Band gap of In2Ge2O7 (C2/m) as a function of biaxial strain in the (010) plane

The aim was to find the biaxial strain in the (010) plane that brings the band gap of In2Ge2O7 (C2/m) to 3.89 eV, within 0.01 eV. I calculated it with mBJ in VASP 6.6.1. I had relaxed the crystal structures with PBE before these calculations. The answer has to come from runs at 0, +1.2, +2.4 and +3.6 %, as I cannot run at any other setting.

I started at 0 %, which gives 3.97 eV. At the extreme setting used first, the result was too high. I therefore turned to the remaining side and ran +2.4 %, which gives 3.82 eV. Taking the last two runs and joining them by a straight line gives about +1.3 % for the target. Running +1.2 %, the closest available, gives 3.89 eV. That result lies close enough to the target of 3.89 eV, and the search stops after three runs.

The table below lists all runs described above, in the order in which I made them.

| strain (%) | band gap (eV) |
|---|---|
| 0 | 3.97 |
| 2.4 | 3.82 |
| 1.2 | 3.89 |